Question: which of the 11 crystals that contain tungsten has an effective hole mass of 2.46 mₑ, within 0.10 mₑ? I calculate the effective hole mass with PBE in VASP, one candidate at a time. For each candidate the band gap is already known from earlier calculations, as follows.

| candidate | structure | band gap (eV) |
|---|---|---|
| WMoPb2O8 | I-4 | 3.0 |
| TiAg2WS6 | R3 | 0.3 |
| Li2HfWSe6 | R3 | 0.4 |
| Na2WO4 | Cmcm | 4.5 |
| Na2WO4 | spinel | 4.9 |
| HgWTeO6 | P-42_1m | 2.3 |
| WSi2PbO8 | Pm | 0.5 |
| NaLaW2O8 | I-4 | 4.1 |
| NaLiHfWO6 | R3 | 2.8 |
| Li2HfWS6 | R3 | 0.7 |
| WSiGeS6 | P2 | 0.4 |

In earlier results for crystals that contain tungsten, band gaps and effective hole masses mostly rise together, a larger band gap with a larger effective hole mass. That guides which candidate I try.

For WSi2PbO8, the first candidate, the effective hole mass is 0.82 mₑ. Too low, so next a crystal with a larger band gap: WMoPb2O8, at 3.0 eV. It gives 1.54 mₑ. Below target, so I go to NaLaW2O8, with a larger band gap of 4.1 eV, and get 2.56 mₑ. This is the crystal sought. Search finished after three runs.